## Search among crystals that contain scandium for a given volume per atom

The question is which of 9 crystals that contain scandium has a volume per atom of 10.33 Å³, within 0.50 Å³. I calculate the volume per atom with SG4 in VASP 6.6.1, one candidate at a time.

For each candidate I already have the mean atomic mass:

<table>
<tr><th>candidate</th><th>mean atomic mass (u)</th></tr>
<tr><td>Sc2GaAg (P4/mmm)</td><td>66.88</td></tr>
<tr><td>Sc2ZnGa (P4/mmm)</td><td>56.25</td></tr>
<tr><td>BaScGeF (P4/nmm)</td><td>68.48</td></tr>
<tr><td>ScIn3C3 (P6_3/mmc)</td><td>60.78</td></tr>
<tr><td>ScCuSe2 (I-42d)</td><td>66.61</td></tr>
<tr><td>Sc2AlGa (P4/mmm)</td><td>46.65</td></tr>
<tr><td>ScHfN2 (R-3m)</td><td>62.87</td></tr>
<tr><td>ScTiN2 (R-3m)</td><td>30.21</td></tr>
<tr><td>Sc2GaCu (P4/mmm)</td><td>55.80</td></tr>
</table>

Earlier results for crystals that contain scandium show that those with a higher mean atomic mass mostly have a larger volume per atom. I used this to guide the choice.

First run: Sc2GaCu, giving 17.59 Å³. That is too high, so the next candidate should have a lower mean atomic mass. I chose ScTiN2, whose mean atomic mass is 30.21 u. It gives 10.10 Å³. That matches the target of 10.33 Å³, and the search ends after two runs.